I searched 11 crystals that contain rhenium for an elastic constant C33 of 898.45 GPa, allowing 20.00 GPa. The calculations were made with PET-OMAD-S in UPET 0.3.1, one candidate after another.

Earlier calculations provide the volume per atom for all of the candidates, which I list here.

```json
[
  {"candidate": "ReB2", "structure": "P6_3/mmc", "volume per atom (Å³)": 8.968},
  {"candidate": "ReWO6", "structure": "P4/mmm", "volume per atom (Å³)": 13.488},
  {"candidate": "NaReO4", "structure": "I4_1/a", "volume per atom (Å³)": 13.979},
  {"candidate": "ReW2O9", "structure": "P-3m1", "volume per atom (Å³)": 13.582},
  {"candidate": "ReMo", "structure": "P3m1", "volume per atom (Å³)": 15.081},
  {"candidate": "Re3MoO12", "structure": "P4/mmm", "volume per atom (Å³)": 13.273},
  {"candidate": "RhRe", "structure": "P4/mmm", "volume per atom (Å³)": 13.939},
  {"candidate": "ReWTeSe9", "structure": "P3m1", "volume per atom (Å³)": 25.600},
  {"candidate": "ReMoO6", "structure": "P6/mmm", "volume per atom (Å³)": 14.691},
  {"candidate": "Re3S3N2", "structure": "P-62m", "volume per atom (Å³)": 12.378},
  {"candidate": "Re2Si", "structure": "I4/mmm", "volume per atom (Å³)": 13.427}
]
```

Earlier results for crystals that contain rhenium show that those with a larger volume per atom mostly have a lower elastic constant C33. I used this to guide the choice of candidates.

1. The first candidate was ReWO6, for which the elastic constant C33 came out as 628.42 GPa.
2. The result being too low, the next candidate was Re3S3N2, which has a smaller volume per atom (12.378 Å³). It gave 410.81 GPa.
3. The result for Re3S3N2 moved away from the target, against the rule of thumb, so the volume per atom is evidently not all that counts. I continued the search nonetheless. As the value was too low, I moved to ReB2, whose volume per atom of 8.968 Å³ is smaller. It gave 910.21 GPa.

This is the crystal sought. The search took three runs in total.